Here's a search for the strain along [100] under uniaxial stress at which TiSi (Pnma) has a volume per atom of 14.899 Å³ (tolerance 0.010 Å³). All runs are PBE, done in CP2K. Keep in mind that runs are only possible at -3, -2, -1 and 0 %, so the answer has to be one of those settings.

First run: 0 %, giving 14.974 Å³.

The current value is too high, and stretching a crystal usually gives it more volume. That makes -2 % the sensible next step. It gave 14.833 Å³.

The linear estimate from the last two runs is about -1.1 %. I used the nearest available setting, -1 %, and got 14.903 Å³.

Good enough, as it's inside the tolerance, and the search ends there.

The table below gathers every run from the steps above, in chronological order.

| strain (%) | volume per atom (Å³) |
|---|---|
| 0 | 14.974 |
| -2 | 14.833 |
| -1 | 14.903 |